Search over strain along [001] under uniaxial stress for the volume per atom of YZn (CsCl type)

The aim was a volume per atom of 22.068 Å³ for YZn (CsCl type), with a tolerance of 0.020 Å³, reached by varying the strain along [001] under uniaxial stress. All runs were done in CP2K 2026.2 at the PBEsol level. Runs were available for -3, -1.5, 0, +1.5 and +3 %, and only for these.

The first run, at -3 %, gave 21.708 Å³. The value so far was too low. Because stretching a crystal usually gives it more volume, the next run used 0 %, which gave 21.902 Å³.

Taking a straight line through the previous two runs, the target lay at about +2.6 %. +3 % was the nearest setting available and gave 22.067 Å³. Since this met the target within the tolerance, the search was complete after three runs.